Target: a minimum direct gap of 4.604 eV for BeTe (zinc blende), within 0.008 eV. Calculations with TASK in GPAW 26.7.0 search over pressure. All crystal structures had first been relaxed with PBEsol. Runs can be made at 0, 2, 4 and 6 GPa and at no other settings.

The search starts at 0 GPa and gets 4.713 eV.

The first run used the extreme setting and gave a value that is too high, so only settings on one side remain. The next is 4 GPa, which gives 4.608 eV. That is close enough to 4.604 eV, within tolerance, so no further run is made.